Calculations with PBE in VASP 6.6.1 are used to establish the biaxial strain in the (001) plane that gives ScGa2InO6 (Cm) a band gap of 1.78 eV, to within 0.02 eV. No settings other than -1, 0, +1 and +2 % are available for runs.

The initial run is carried out at 0 % and gives 1.90 eV.

The value is above the target, and the direction of change is not yet known, so +2 % is tried next. It gives 1.66 eV.

A linear estimate from the last two results places the target near +1.0 %. The closest setting available is +1 %, which yields 1.78 eV.

The tolerance is met, and no further runs are needed. In all, three runs were made.